We determine the biaxial strain in the (0001) plane at which the mean nearest-neighbour distance of Sb2TeSe2 (R-3m) reaches 2.881 Å, within 0.001 Å, using PBE+D3(BJ) calculations in VASP 6.6.1. Calculations are available only at -1, 0, +1 and +2 %.

At +2 %, the first calculation yields 2.899 Å. The value so far is too high. Since stretching a crystal usually moves its atoms apart, the next run used 0 %, which gave 2.880 Å. This value falls within the tolerance, and no further runs are needed. Between the runs, interpolation gives about +0.11 % for a value of exactly 2.881 Å.